**Finding a target substitution energy among point defects in crystals that contain oxygen**

We calculate the substitution energy of 11 point defects in crystals that contain oxygen one after another, with MACE-MPA-0+D3(BJ) in MACE, until one lands within 0.200 eV of 3.155 eV.

Earlier calculations supply the changes in volume per atom listed here for all candidates.

| candidate | crystal structure | defect | change in volume (%) |
|---|---|---|---|
| La2O3 | P-3m1 | N-doped, cell of 30 atoms | 0.49 |
| Mg2GeO4 | spinel | In-doped, cell of 56 atoms | 1.74 |
| Zn2GaNO2 | Cmc2_1 | Pb-doped, cell of 36 atoms | 3.20 |
| MgGa2O4 | spinel | Bi-doped, cell of 28 atoms | 5.33 |
| PbTiO3 | P4mm | Sb-doped, cell of 40 atoms | 0.01 |
| AlGaCu2O4 | P-3m1 | Sn-doped, cell of 32 atoms | 3.04 |
| Al3InO6 | R3 | Sn-doped, cell of 40 atoms | 3.14 |
| ZrHfTi2O8 | Cmm2 | Cl-doped, cell of 24 atoms | 5.73 |
| Na3SbO3 | I-43m | P-doped, cell of 28 atoms | 5.39 |
| Zn4SiSnO8 | I-4 | Ga-doped, cell of 28 atoms | 0.18 |
| MgZnAl4O8 | F-43m | Pb-doped, cell of 28 atoms | 5.86 |

The choice follows a trend seen in earlier results for point defects in crystals that contain oxygen. Those with a larger change in volume per atom mostly have a higher substitution energy. For Ga-doped Zn4SiSnO8, the first candidate, the calculation gives -0.474 eV. That is too low, so the next candidate has a larger change in volume per atom: Pb-doped Zn2GaNO2, at 3.20 %. It gives 3.230 eV. This crystal is the one the search looks for, and the search ends after two runs.